The biaxial strain in the (0001) plane at which the density of Al2SbP (R3m) reaches 3.558 g/cm³ within 0.009 g/cm³ is sought. It is determined by PBEsol calculations with Quantum ESPRESSO. Only -1.2, 0, +1.2 and +2.4 % are supported as settings for new runs.

Starting at 0 %, the result is 3.501 g/cm³. It is known that stretching a crystal usually lowers its density. With the current value too low, -1.2 % was therefore chosen next, and 3.563 g/cm³ was obtained. This is within the tolerance, and the search ends. Interpolation between the runs places exactly 3.558 g/cm³ at about -1.10 %.